The aim is a mean nearest-neighbour distance of 2.8171 Å for Mg3Cd3Sb4 (P-42m), with a tolerance of 0.0060 Å. The required pressure is located by a series of PET-MAD-S 1.6 calculations in UPET. The settings considered here are restricted to 0, 1.5, 3 and 6 GPa.

Starting at 1.5 GPa, the calculation gives 2.8504 Å.

It is known that pressure usually brings the atoms closer together. With the current value too high, the calculation was therefore repeated at 3 GPa, which yielded 2.8211 Å.

The target is thus reached within the tolerance, and the search was completed after two runs.